## Which pressure gives Ti3TaNb4Ru8 (P4mm) the wanted lattice parameter a

Target: a lattice parameter a of 3.066 Å for Ti3TaNb4Ru8 (P4mm), within 0.003 Å. The pressure is varied. Runs use PET-OMat-S in UPET 0.3.1. Runs are available only at 0, 4, 8 and 16 GPa.

The search starts at 16 GPa. The result is 3.021 Å. The value is too low, and pressure usually shortens the lattice parameters. So 4 GPa comes next. It gives 3.066 Å. That is close enough to 3.066 Å. Search done after two runs.